Goal: a minimum direct gap of 1.353 eV (tolerance 0.040 eV) for SnO2 (rutile), by adjusting the biaxial strain in the (110) plane. Method: r2SCAN+SOC in the unnamed plane-wave code. Only the settings -2, -1, 0, +1 and +2 % are open to me for calculations.

Starting point: -1 %, result 1.983 eV. The value is above the target. To find the direction, I tried -2 %, which gave 2.190 eV. From a straight line through the last two runs I expected the target near +2.0 %. The run at +2 %, the nearest setting, gave 1.370 eV. The result lies within the tolerance of the target, so no further runs are needed.

All of the runs above are summarized in the following table, in chronological order.

| strain (%) | minimum direct gap (eV) |
|---|---|
| -1 | 1.983 |
| -2 | 2.190 |
| 2 | 1.370 |